# Finding a crystal of the right band gap among crystals of space group R-3

We search 12 crystals of space group R-3 for a band gap of 3.7 eV, within 0.1 eV, calculating one candidate at a time with rSCAN in VASP 6.6.1. The geometries were taken from an earlier relaxation with PBE, a method different from the one used here.

What we know beforehand is the mean atomic mass of every candidate, listed here:

```
candidate,mean atomic mass (u)
CaLi2Si2O6,19
La2ScFeO6,47
MgCu2Si2O6,28
Cu2ReMoO6,51
Ba2CdB6O12,31
La2AlNiO6,46
Li2NbSbO6,32
Rb2LiOs2O6,59
La2AlFeO6,46
Na2Sr6BiSbO12,50
TiCoO3,31
Li2HgSi2O6,33
```

To decide which candidate to try, we rely on earlier results for crystals of space group R-3, in which those with a higher mean atomic mass mostly have a smaller band gap.

Beginning with La2AlFeO6, we find a band gap of 1.5 eV. Since the result is below the target, we turn to a crystal with a lower mean atomic mass, namely MgCu2Si2O6 (28 u). It gives 1.3 eV. The result for MgCu2Si2O6 moved away from the target, against the rule of thumb, so the mean atomic mass is not all that counts. The search continues nonetheless. Since the result is below the target, we turn to a crystal with a lower mean atomic mass, namely CaLi2Si2O6 (19 u). It gives 3.7 eV. This is the crystal we were looking for, so the search ends here after three runs.